### Search over thickness of a film with (0001) faces for a chosen minimum direct gap of GeO2 (P3_121)

For GeO2 (P3_121) I look for the thickness of a film with (0001) faces that brings the minimum direct gap to 3.94 eV, give or take 0.07 eV, using r2SCAN+rVV10 in VASP. Before these calculations I had relaxed all crystal structures with PBE. I can only run the calculations at 5.8, 7.7, 9.6 and 11.6 Å.

At 5.8 Å the first run gives 2.33 eV.

Result of the first run too low, and that run used the extreme setting at its end of the range. So I can only move one way. 9.6 Å gives 3.95 eV.

That is inside the tolerance, and I need no further runs.